Using SIESTA with PBEsol, we search for the strain along [0001] under uniaxial stress at which the mean nearest-neighbour distance of Sc2AlN3 (P-3m1) equals 2.1515 Å to within 0.0007 Å. Only the following settings can be computed: -1.6, -0.8, 0, +0.8 and +1.6 %.

We start with 0 % and obtain 2.1579 Å.

The result is too high. Physics helps with the next choice here: stretching a crystal usually moves its atoms apart. Following this, we move to -0.8 %, which gives 2.1544 Å.

By a linear estimate through the last two runs, the target lies near -1.46 %. The run at -1.6 %, the nearest available setting, gives 2.1510 Å.

That lies close enough to the target of 2.1515 Å, and the search is complete after three runs.